## Pressure needed for a given density in CoPd3 (P4/mmm)

At what pressure does the density of CoPd3 (P4/mmm) come to 11.91 g/cm³, within a tolerance of 0.05 g/cm³? Calculations with PBEsol in VASP 6.6.1 are used to find out. Calculations for this entry are available only at 0, 4, 8 and 16 GPa.

Starting at 16 GPa, the calculation gives 12.30 g/cm³.

Given that pressure raises the density, a result that is too high calls for a move toward 8 GPa. The run there gives 11.94 g/cm³.

This result lies within the tolerance, and the search ends.